At which biaxial strain in the (010) plane does the mean nearest-neighbour distance of LaAgTeS (P2_1/c) come to 2.675 Å, to within 0.002 Å? This is answered here by MACE-MPA-0 calculations using MACE. The available settings are restricted to -1.6, -0.8, 0, +0.8 and +1.6 %.

The first run, at 0 %, gives 2.691 Å. A value that is too high has been obtained up to this point. Given that stretching a crystal usually moves its atoms apart, the next run is made at −0.8 %. The result is 2.684 Å.

A linear estimate from the last two results places the target near −1.83 %. The closest setting available is −1.6 %, which yields 2.676 Å. The tolerance is met, and no further runs are needed. In all, three runs were made.